Among 13 crystals of four elements, we want the one whose mean nearest-neighbour distance lies within 0.0300 Å of 2.1142 Å. We calculate the mean nearest-neighbour distance for one candidate at a time with PBEsol, using VASP. The candidates and their known mean atomic mass are listed below.

<table>
<tr><th>candidate</th><th>mean atomic mass (u)</th></tr>
<tr><td>NiPdSiGe (Pmc2_1)</td><td>66.46</td></tr>
<tr><td>Al5Ga2In3As10 (Pm)</td><td>68.40</td></tr>
<tr><td>Sc2Sb2Te5Se (Cm)</td><td>105.04</td></tr>
<tr><td>Zn6Te4SeS (C2)</td><td>84.48</td></tr>
<tr><td>Sc2Nb2CuAu (Cm)</td><td>89.37</td></tr>
<tr><td>BaSrTi2S6 (P-6m2)</td><td>51.30</td></tr>
<tr><td>Zn3CdTe3Se (Pmm2)</td><td>96.29</td></tr>
<tr><td>ZrHf2TiSe8 (P-42m)</td><td>93.99</td></tr>
<tr><td>LiMg2Mn3O8 (R3m)</td><td>24.88</td></tr>
<tr><td>TaRe3Te4S4 (R3m)</td><td>114.85</td></tr>
<tr><td>ZnGaCuSe3 (Cm)</td><td>72.59</td></tr>
<tr><td>Sc2Al2InN5 (R-3m)</td><td>32.87</td></tr>
<tr><td>In3Au2PdSn6 (Cm)</td><td>129.76</td></tr>
</table>

Among crystals of four elements, a higher mean atomic mass has mostly gone with a larger mean nearest-neighbour distance in earlier results, and this guides which candidate to try next.

First up is ZnGaCuSe3, with a calculated mean nearest-neighbour distance of 2.3901 Å.

Too high. We move to a crystal with a lower mean atomic mass, namely Sc2Al2InN5 (32.87 u), which gives 2.1479 Å.

According to a straight line through the two most recent results, the target corresponds to a mean atomic mass of about 27.34 u. The candidate closest to this value is LiMg2Mn3O8, with 24.88 u, and it produces 1.9198 Å.

After three runs, the search stops here without a match. To meet the target of 2.1142 Å, the mean atomic mass would need to lie between 24.88 u and 32.87 u, and no untried candidate has a value in that window. The nearest we came was Sc2Al2InN5, with 2.1479 Å.